The aim is to find, among 11 crystals of three elements, one with a band gap of 3.3 eV, to within 0.1 eV. Candidates are calculated one after another with r2SCAN0, using VASP. Structural relaxation was done first, with r2SCAN+D3(BJ), and the calculations here were run on the resulting structures.

The mean atomic mass of each candidate is already known and is listed below.

| candidate | structure | mean atomic mass (u) |
|---|---|---|
| AlPS4 | I222 | 31 |
| MgSnO2 | Imma | 44 |
| SrTl2O2 | R-3m | 106 |
| Hf2TiS6 | C2/m | 66 |
| GeSn2Se6 | P-31m | 87 |
| Ge3Bi2O9 | P6_3/m | 56 |
| GaInSe2 | Cm | 86 |
| MgSnO2 | Pmm2 | 44 |
| BPS4 | I222 | 28 |
| InPS4 | I222 | 46 |
| Ga2Se2S3 | C2/m | 56 |

In previous results for crystals of three elements, the band gap is mostly smaller when the mean atomic mass is higher. That trend guides which candidate to try.

Candidate 1 is Ge3Bi2O9. The calculation gives 5.5 eV.

The result is too high. We move to a crystal with a higher mean atomic mass, SrTl2O2 (106 u), which gives 3.4 eV.

This crystal is the one that was looked for, so the search stops here.